The task is to determine at which thickness of a film with (10-10) faces the mean nearest-neighbour distance of MgSe (wurtzite) comes to 2.5321 Å within 0.0020 Å. Each run is a PET-MAD-S 1.6 calculation in UPET. Only the settings 3.7, 7.3, 11 and 14.6 Å are open to calculation, so the search proceeds over this list alone.

The first run, at 3.7 Å, gives 2.4890 Å.

The value from the first run, made at an extreme setting, is too low. Because no setting lies further out on that side, the search must turn toward the others, and the next run, with 7.3 Å, gives 2.4969 Å.

The last step went the right way but not far enough, so we continue further to 11 Å. This gives 2.5194 Å.

That moved towards the target without reaching it, so the next run goes on to 14.6 Å and yields 2.5332 Å.

This falls within the tolerance, and with it the search ends after four runs in all.